Runs at different values of the share of S replaced by Se were performed with PBE+D3(BJ) in VASP in order to bring the density of Bi2S3 (R-3m) to 7.0 g/cm³, within 0.1 g/cm³. Runs can be carried out at 0, 33.3, 66.7, 83.3 and 100 % and at no other settings.

A first run at 83.3 % gives 7.5 g/cm³. This value is too high. Since a single run does not show in which direction the setting must be changed, a second calculation is performed at 100 %, which gives 7.7 g/cm³.

Assuming a linear dependence between the last two points, the target would be reached at about 42 %. At 33.3 %, the nearest setting available, 7.0 g/cm³ is obtained. The result therefore agrees with the target of 7.0 g/cm³ within the tolerance, so no further runs were made. In total, three runs were required.

For reference, the full sequence of runs is provided in the table that follows.

```
share replaced (%)  density (g/cm³)
83.3                            7.5
100                             7.7
33.3                            7.0
```